At which biaxial strain in the (001) plane does Hf4CN2 (Cmme) reach a mean nearest-neighbour distance of 2.2544 Å, within 0.0010 Å? This is determined by calculations with SevenNet-0 in SevenNet. The permitted settings are -1.6, -0.8, 0, +0.8 and +1.6 %. No other values can be requested.

The first run, at 0 %, gives 2.2500 Å.
+0.8 % is chosen next. The value so far is too low, and stretching a crystal usually moves its atoms apart. The run with +0.8 % gives 2.2541 Å.
This value meets the target within the tolerance, and the search is finished after two runs.